Among 10 crystals of two elements, one is sought whose Debye temperature lies within 20 K of 258 K. Each candidate is calculated in turn with PBEsol+D3 in GPAW 26.7.0.

Known mean atomic mass of the candidates:

```
candidate           mean atomic mass (u)
InN (zinc blende)                     64
GaP (zinc blende)                     50
BeSe (wurtzite)                       44
SiC (zinc blende)                     20
GaAs (zinc blende)                    72
SnC (zinc blende)                     65
BaS (rock salt)                       85
BeSe (zinc blende)                    44
GeC (zinc blende)                     42
BeSe (rock salt)                      44
```

The choice is guided by earlier results for crystals of two elements: in most of them, a higher mean atomic mass is accompanied by a lower Debye temperature.

First to be calculated is GaAs, with 329 K. Too high. Moving to a higher mean atomic mass, the search takes BaS, whose mean atomic mass is 85 u, and obtains 255 K. The result matches the target of 258 K, so this crystal is the one looked for, found after two runs.